Change in volume per atom screening across silver-doped crystals

Target: a change in volume per atom of 1.59 %, within 0.10 %, among 13 silver-doped crystals. Each candidate is calculated separately with SevenNet-l3i5 in SevenNet 0.13.0. For each candidate, the distance to the site's neighbours from earlier calculations is as follows.

```
candidate  crystal structure                                                             defect  mean distance to neighbours (Å)
MgIn2S4               spinel                                         Ag-doped, cell of 28 atoms                            2.542
AlCuIr                  Pmmm                                         Ag-doped, cell of 24 atoms                            2.891
CdS                 wurtzite                                         Ag-doped, cell of 36 atoms                            2.567
Ca2LiMg              Heusler                                         Ag-doped, cell of 32 atoms                            3.318
SrF2                fluorite                                         Ag-doped, cell of 24 atoms                            2.474
MgTa2O6             P4_2/mnm                                         Ag-doped, cell of 36 atoms                            2.270
TlBi2                 P6/mmm                                         Ag-doped, cell of 36 atoms                            3.642
Al2CuO4               spinel                                         Ag-doped, cell of 28 atoms                            2.115
GeO2                P4_2/mnm  Ag-doped, −2% biaxial strain in the (001) plane, cell of 24 atoms                            2.035
HfGeO4                  Cmmm                                         Ag-doped, cell of 24 atoms                            2.160
SrPdPtAs2               Cmme                                         Ag-doped, cell of 30 atoms                            2.701
Ca2Sn                   Pnma                                         Ag-doped, cell of 24 atoms                            3.129
Cs4PdPtC4              P-3m1                                         Ag-doped, cell of 40 atoms                            2.073
```

Among silver-doped crystals, a larger distance to the site's neighbours mostly goes with a smaller change in volume per atom, according to earlier results. The choice of the next candidate follows this trend.

The search begins with Ag-doped CdS, for which the calculated change in volume per atom is −0.05 %.

Since the result falls short of the target, the search turns to Ag-doped Cs4PdPtC4, whose distance to the site's neighbours is smaller, at 2.073 Å. Its result is 1.17 %.

Below target, so the next choice is Ag-doped GeO2, with a smaller distance to the site's neighbours of 2.035 Å. It yields 2.26 %.

The closest result was that of Ag-doped Cs4PdPtC4, 1.17 %. By the computed values and the search rule, the wanted distance to the site's neighbours lies between 2.035 Å and 2.073 Å. The list of untried candidates contains none in this range, and the search ends here without a match.